The question considered here is which biaxial strain in the (110) plane gives HgZnTe2 (P-4m2) an in-plane stress of 1.040 GPa, to within 0.100 GPa. It is answered with PET-OMat-S calculations carried out in UPET 0.3.1. The set of settings at which calculations were possible is limited to -3, -1.5, +1.5 and +3 %.

The search begins at -1.5 %, where the value obtained is -0.707 GPa. The search has so far produced a value that is too low. As more stretching needs more tensile stress, the next run is made at +1.5 %, which returns 0.659 GPa. Drawing a straight line through the two most recent results suggests about +2.3 %. The run is therefore made at +3 %, the nearest available setting, and yields 1.245 GPa. Between the adjacent settings +1.5 % and +3 % the result passes the target of 1.040 GPa, but neither lies within the tolerance. The nearest result is that of +3 %, namely 1.245 GPa. By linear interpolation, the target would be reached at about +2.5 %.